Target: an electron affinity of 4.20 eV, within 0.07 eV, among 13 films with (11-20) faces. Each candidate is calculated in turn using HSEsol in VASP 6.6.1. The geometries used were relaxed with PBE in advance. Earlier calculations supply the band gap for the candidates, tabulated here.

| candidate | crystal structure | film | band gap (eV) |
|---|---|---|---|
| GeTe(11-20) | R3m | 8.5 Å | 1.00 |
| Al5AsP4(11-20) | R3m | 7.9 Å | 1.99 |
| GaInSb2(11-20) | R3m | 6.8 Å | 0.65 |
| Si2Ge(11-20) | P3m1 | 3.9 Å, H-capped | 2.82 |
| NaCrSe2(11-20) | R-3m | 7.6 Å | 0.99 |
| CdHgSeS(11-20) | P3m1 | 8.6 Å | 1.93 |
| CuAgBr2(11-20) | R3m | 8.4 Å | 2.40 |
| PbSnS2(11-20) | R-3m | 8.4 Å | 1.66 |
| AlIn2As3(11-20) | P3m1 | 4.3 Å | 2.32 |
| BN(11-20) | wurtzite | 10.2 Å | 5.42 |
| Sc2AlInN4(11-20) | P3m1 | 6.9 Å | 2.55 |
| HgZnTe2(11-20) | P3m1 | 9.0 Å | 1.83 |
| GaAlAs2(11-20) | R3m | 8.1 Å | 1.72 |

The choice is guided by earlier results for films with (11-20) faces: where the band gap is larger, the electron affinity is mostly smaller.

First comes CdHgSeS(11-20). Its electron affinity is 4.44 eV. As the value is above the target, CuAgBr2(11-20) is chosen next for its larger band gap of 2.40 eV. It yields 4.03 eV. A straight line through the last two results puts the target at a band gap of about 2.21 eV. Of those left, AlIn2As3(11-20) comes nearest (2.32 eV) and gives 3.45 eV. The rule of thumb fails for AlIn2As3(11-20), whose result lies further from the target. The band gap is not the only factor. The search goes on. As the value is below the target, Al5AsP4(11-20) is chosen next for its smaller band gap of 1.99 eV. It yields 4.16 eV. Close enough to 4.20 eV, so this crystal is the one looked for.